**Pressure as a handle on the lattice parameter a of InCuSe2 (I-42d)**

At which pressure does the lattice parameter a of InCuSe2 (I-42d) come to 5.693 Å, within 0.005 Å? Calculations with PBEsol in VASP 6.6.1 answer this. The settings that can be run are 0, 1, 2, 3 and 4 GPa, and nothing in between.

A first calculation at 0 GPa yields 5.767 Å. So far the result is too high, and it is known that pressure usually shortens the lattice parameters. The search therefore continues with 1 GPa and obtains 5.738 Å.

The last two runs, joined by a straight line, point to about 2.6 GPa. At 3 GPa, the nearest setting available, the result is 5.683 Å. Next comes 2 GPa, between 1 GPa and 3 GPa, whose results lie on either side of the target. It gives 5.709 Å. In the end, neither 2 GPa nor 3 GPa gives a result within the tolerance, although 5.693 Å lies between their results and the two settings are neighbours. The closer one is 3 GPa, at 5.683 Å. A straight line through both results hits the target near 2.6 GPa.